Among 10 crystals of the CsCl type that contain lithium, one with a density of 2.035 g/cm³, within 0.200 g/cm³, was sought. Candidates were calculated one after another with PBEsol, using Quantum ESPRESSO 7.5.

Below, the already known mean atomic mass is listed for every candidate.

\begin{tabular}{lr}
\hline
candidate & mean atomic mass (u) \\
\hline
LiCl & 21.20 \\
LiPb & 107.07 \\
LiMn & 30.94 \\
SrLi & 47.28 \\
LiCu & 35.24 \\
CaLi & 23.51 \\
LiZn & 36.16 \\
LiIn & 60.88 \\
KLi & 23.02 \\
LiI & 66.92 \\
\hline
\end{tabular}

For crystals of the CsCl type that contain lithium, earlier results indicated that the density was mostly higher where the mean atomic mass was higher. This rule guided the search.

LiMn was calculated first. Its density was 3.702 g/cm³. The value lay above the target, so LiCl, with a lower mean atomic mass (21.20 u), followed. It gave 2.090 g/cm³. The target was reached by LiCl, at 2.090 g/cm³.